Mean nearest-neighbour distance across crystals that contain nitrogen and choice of a crystal with the wanted value

Using the unnamed code with r2SCAN, the mean nearest-neighbour distance was computed candidate by candidate to find which of 13 crystals that contain nitrogen comes to 1.866 Å within 0.010 Å. The table that follows gives the mean atomic mass of each candidate, known in advance.

```
candidate        mean atomic mass (u)
AlN (P4_2/mnm)                  20.49
Hf4NbN5 (R-3m)                  87.69
Sc2Ga3InN6 (Cm)                 41.50
Hf2TiC2N (P3m1)                 73.81
Nb5C2N3 (R-3m)                  53.06
GaAlN2 (Pmn2_1)                 31.18
ScTiN2 (P4/nmm)                 30.21
ZrTiSiN (R3m)                   45.30
Ta2N (P-31m)                   125.30
Ta2NbVN4 (Pmm2)                 70.22
ScAlN2 (I-42d)                  24.99
Ta3NbN2 (P3m1)                 110.63
HfCuN2 (P3m1)                   67.51
```

Among crystals that contain nitrogen, a higher mean atomic mass has mostly gone with a larger mean nearest-neighbour distance in earlier results, and the choice of candidates follows this trend.

1. Calculation starts with Ta2NbVN4, which gives 2.172 Å.
2. The value lies above the target. The search therefore moves to AlN, whose mean atomic mass of 20.49 u is lower, and obtains 1.863 Å.

This crystal is therefore the one sought, and the search ends here.